We searched for the thickness of a film with (110) faces that gave WGe2 (I4/mmm) a surface energy of 1.932 J/m², within 0.005 J/m². The calculations used PBEsol in GPAW. We could run the calculations at 4.7, 7, 9.4 and 11.7 Å and at no other settings.

At 4.7 Å, the first run gave 1.859 J/m².

The first run had used the setting at one end of the range. Its result was too low. Only settings on one side were left. The next was 9.4 Å. It gave 1.935 J/m². This lay within the tolerance of the target, so we stopped.